**Target band gap among crystals of space group R3**

The search covers 13 crystals of space group R3 and looks for a band gap of 1.037 eV within 0.200 eV. Each candidate is calculated in turn with r2SCAN in GPAW. Structure relaxation was done separately, with LDA. Candidates and their known mean atomic mass:

| candidate | mean atomic mass (u) |
|---|---|
| AlGa2InO6 | 37.72 |
| ScAlGaInO6 | 35.25 |
| Li2TaVO6 | 34.18 |
| Al2GaInSe6 | 71.23 |
| NaLiTaNbO6 | 39.98 |
| NaLiTa2O6 | 48.78 |
| Ge7C | 65.05 |
| Co3NiSi4 | 43.48 |
| NaLiTaVO6 | 35.78 |
| LuGaIn2O6 | 57.03 |
| SiGe7 | 67.06 |
| LuAlGa2S6 | 53.38 |
| Al2GaInO6 | 33.45 |

Among crystals of space group R3, earlier results show that a higher mean atomic mass mostly goes with a smaller band gap. This guides the choice of candidates.

1. First, Al2GaInO6 is calculated. Its band gap is 4.029 eV.
2. Since the value is too high, the next candidate is LuGaIn2O6, whose mean atomic mass is higher (57.03 u). Result: 2.806 eV.
3. The result lies above the target, so the search moves to a higher mean atomic mass. Al2GaInSe6, at 71.23 u, gives 0.929 eV.

This crystal is the one sought, and the search ends.